**Finding the biaxial strain in the (001) plane that gives NbAg (P4/nmm) the wanted mean nearest-neighbour distance**

We want the biaxial strain in the (001) plane that brings the mean nearest-neighbour distance of NbAg (P4/nmm) to 2.769 Å, allowing 0.001 Å either way. Calculations with PBEsol in GPAW 26.7.0 settle this. The workflow supports runs at -1, -0.5, 0, +0.5 and +1 % and at no other settings.

The first run, at +1 %, gives 2.780 Å.

With the value too high at this point, the physics helps: stretching a crystal usually moves its atoms apart. Following that, the next setting is 0 %, which gave 2.768 Å.

This is close enough to the target of 2.769 Å, and the search ends after two runs.